# The effective hole mass of crystals of three elements: a screening study

The task is to find, among 11 crystals of three elements, a crystal with an effective hole mass of 0.531 mₑ, within 0.100 mₑ. Candidates are calculated one at a time with vdW-DF-cx in SIESTA. Prior to these calculations, the structures were relaxed with r2SCAN.

The table lists the band gap of the candidates, as obtained in earlier calculations.

| candidate | structure | band gap (eV) |
|---|---|---|
| Al2BN3 | P3m1 | 4.416 |
| ZnSnO3 | R32 | 1.224 |
| YAlO3 | Imma | 4.319 |
| NaCu7O4 | C2/m | 0.845 |
| Cu7AgO4 | C2/m | 0.473 |
| SnSiO4 | P2 | 2.740 |
| MgZn5O6 | C222 | 1.220 |
| Al3SbAs2 | P3m1 | 0.630 |
| GaInP2 | P3m1 | 0.653 |
| MgGe3O7 | C2 | 2.765 |
| LiCu7O4 | C2/m | 0.866 |

Among crystals of three elements, those with a larger band gap have mostly had a larger effective hole mass in earlier results, and the search uses this as a guide. The calculation for Al3SbAs2, chosen first, gives an effective hole mass of 0.278 mₑ. This is below the target, so the next candidate has a larger band gap: LiCu7O4, with a band gap of 0.866 eV. It gives 0.470 mₑ. This matches the target within the tolerance, so this crystal is the one sought.